To find a crystal among 13 crystals of space group Pmn2_1 with a formation energy of -3.7977 eV/atom, within 0.0900 eV/atom, the candidates were calculated one by one with LDA, using CP2K 2026.2. The volume per atom of each candidate was already known from earlier calculations and is listed below.

```
candidate  volume per atom (Å³)
AlGaPN                    14.85
Ga2AsP                    20.91
HgSiB2C                   13.08
Ga2SbAs                   24.94
Al3AsP2                   20.74
GaInS2                    20.77
ZrTiSi2                   15.55
InAlSb2                   30.86
Al2AsP                    21.12
LaIn2BiO6                 13.63
Zr2SiPb                   20.06
Ca3MgOF6                  12.96
SiGe7                     21.47
```

Previous results for crystals of space group Pmn2_1 indicated that the volume per atom and the formation energy mostly rose together, with a larger volume per atom usually meaning a higher formation energy. This informed the selection.

For the first candidate, ZrTiSi2, the calculation gave a formation energy of -0.9113 eV/atom.

This was too high, so a crystal with a smaller volume per atom was tried next: Ca3MgOF6, with a volume per atom of 12.96 Å³. It gave -3.8326 eV/atom.

This was the crystal that had been sought, and the search ended there.